The question is which of 10 crystals of space group Pm has an effective electron mass of 0.12 mₑ, within 0.01 mₑ. The effective electron mass is calculated with PBEsol in VASP 6.6.1, one candidate at a time. Earlier calculations give the following band gaps for the candidates:

| candidate | band gap (eV) |
|---|---|
| Al2GaInSe5S | 0.7 |
| MgZn3Cd4Te5Se3 | 0.6 |
| AlIn3S4 | 1.2 |
| Mg4Ga2Ag2Se7S | 1.5 |
| Zr3HfS8 | 0.9 |
| YAl2GaN4 | 2.1 |
| Rb3NaLi4O4 | 2.3 |
| Zn2BeHgTe4 | 0.8 |
| ZrTi2GeO8 | 2.9 |
| Al2Ga3InN6 | 1.4 |

Among crystals of space group Pm, a larger band gap has mostly gone together with a larger effective electron mass in earlier results, and we can use that to pick candidates.

The calculation for ZrTi2GeO8, the first candidate, gives 1.65 mₑ. Too high. A smaller band gap should help, so MgZn3Cd4Te5Se3 is next, with a band gap of 0.6 eV, and it gives 0.08 mₑ. Drawing a straight line through the last two points, the target sits near a band gap of 0.7 eV. The closest remaining crystal is Al2GaInSe5S, at 0.7 eV, which gives 0.26 mₑ. The search stops here with nothing found. Based on the runs so far and the rule used to pick candidates, the band gap of the crystal we are looking for has to be between 0.6 eV and 0.7 eV. Of the candidates not yet tried, none lands inside that window. For reference, the best we saw was 0.08 mₑ for MgZn3Cd4Te5Se3.